We search 15 crystals of space group Pmmm for a volume per atom of 15.8 Å³, within 0.7 Å³, calculating one candidate at a time with PBE in the unnamed plane-wave code.

Our starting point is the mean atomic mass of each candidate, listed below.

```
candidate  mean atomic mass (u)
Ti2RuGe5                     70
BAs2                         54
MgCd3O4                      53
Y3F2                         61
TiAs3Te                      80
Hf4Ta                       179
Hf3MoSi                     132
GaAs                         72
WSi2C3                       46
Al4Co3Ni                     43
Ge                           73
Mo3H                         72
TiB4                         18
NaB4                         13
AsTe2                       110
```

Earlier results on crystals of space group Pmmm point to a trend: where the mean atomic mass is higher, the volume per atom is mostly larger. This trend guides the choice. For TiAs3Te, our first candidate, the volume per atom is 22.8 Å³. The value is too high. Next comes Al4Co3Ni, whose mean atomic mass of 43 u is lower, and it gives 11.8 Å³. The last two results, on a straight line, place the target at a mean atomic mass near 56 u. BAs2 lies closest with 54 u and gives 15.8 Å³. With this crystal the search is complete after three runs, since it is the one we are looking for.